## Share of Sn replaced by Si required for a target maximum zone-centre vibration frequency in Sn (diamond)

Target: a maximum zone-centre vibration frequency of 245.78 cm⁻¹ for Sn (diamond), within 30.00 cm⁻¹. Parameter: share of Sn replaced by Si. Method: PET-OMAD-S in UPET. Only the settings 0, 37.5, 50, 87.5 and 100 % can be run.

The first run, at 100 %, gives 505.96 cm⁻¹. Run 1 was made at an extreme setting. Its result exceeds the target, which leaves the settings on one side as the only candidates. 87.5 % follows and yields 476.16 cm⁻¹. Continuing in the same direction, a run at 37.5 % gives 323.39 cm⁻¹. A linear estimate from the last two points puts the target near 12 %. The run at 0 %, the closest available setting, gives 183.23 cm⁻¹. No setting satisfies the tolerance. The neighbouring settings 0 % and 37.5 % bracket the target of 245.78 cm⁻¹, and of these 0 % comes closest, with 183.23 cm⁻¹. Interpolating linearly between them places 245.78 cm⁻¹ at about 17 %.